Among 13 crystals that contain mercury, we look for one with a formation energy of −0.671 eV/atom, within 0.030 eV/atom. We calculate candidates one by one with SevenNet-l3i5+D3(BJ) in SevenNet.

Earlier calculations give the volume per atom of each candidate:

| candidate | structure | volume per atom (Å³) |
|---|---|---|
| MgCd2HgSe4 | Cm | 28.266 |
| MgHgTeSe | R3m | 31.030 |
| ZnHgSe2 | R3m | 26.041 |
| Zn3HgTe4 | P3m1 | 29.901 |
| Mg3HgF8 | Pmmm | 12.737 |
| HgIF | P-4m2 | 28.258 |
| Zn3CdHg2Se6 | Cm | 25.916 |
| CdHg3Te4 | P-43m | 35.065 |
| HgZnTe2 | R3m | 31.517 |
| ZnHgSe2 | P6_3mc | 26.021 |
| Mg5ZnHg4Te6S4 | Pm | 29.216 |
| Cd7HgSe2S6 | Cm | 26.248 |
| Zn3CdHg2S6 | Cm | 22.481 |

For crystals that contain mercury, earlier results link a larger volume per atom to a higher formation energy in most cases. We let this steer the search.

The first candidate is Zn3HgTe4. It gives −0.305 eV/atom. Too high. A smaller volume per atom should help, so we try ZnHgSe2 (R3m) (26.041 Å³) and get −0.390 eV/atom. The last two results, on a straight line, place the target at a volume per atom near 13.280 Å³. Mg3HgF8 lies closest with 12.737 Å³ and gives −3.003 eV/atom. We fit a straight line to the last two results and read off a volume per atom of about 24.610 Å³. Next is Zn3CdHg2Se6, whose volume per atom of 25.916 Å³ is closest. It gives −0.456 eV/atom. That is too high, so we turn to a crystal with a smaller volume per atom: Zn3CdHg2S6, with 22.481 Å³. It gives −0.595 eV/atom. The five runs do not produce a match. We expect the wanted crystal to have a volume per atom between 12.737 Å³ and 22.481 Å³, based on the results so far and the guiding rule, yet no untried candidate falls between these values. The closest result remains −0.595 eV/atom, for Zn3CdHg2S6.